Among 11 crystals that contain oxygen, a crystal with a mean nearest-neighbour distance of 1.98 Å, within 0.01 Å, was sought. Candidates were calculated one after another with PBEsol in VASP.

The mean atomic mass was already known for every candidate, as listed below.

```
candidate          mean atomic mass (u)
Ba3SrO4 (Pm-3m)                   70.45
SrSbNO2 (I4/mcm)                  51.08
BaSrNi2O4 (Amm2)                  50.79
MgOsO3 (R-3)                      52.51
Y2TaNbO8 (P2)                     48.30
Al4CdSnO8 (C2/m)                  33.36
ZnCoSiO4 (Imma)                   30.91
NaLiN2O6 (R-3)                    15.39
HfVO4 (Pmc2_1)                    48.90
TaAlO4 (I-4m2)                    45.32
Sr2ScTaO6 (Fm-3m)                 49.71
```

Among crystals that contain oxygen, a higher mean atomic mass had mostly gone with a larger mean nearest-neighbour distance in earlier results, and the candidates were chosen accordingly. Calculation began with NaLiN2O6, whose mean nearest-neighbour distance came out at 1.46 Å. A result that low called for a higher mean atomic mass. The next candidate, TaAlO4, with a mean atomic mass of 45.32 u, gave 1.93 Å. A linear estimate from the last two results placed the target near a mean atomic mass of 48.50 u. The closest remaining candidate was Y2TaNbO8, at 48.30 u, which gave 1.97 Å. This crystal met the tolerance, and the search stopped after three runs.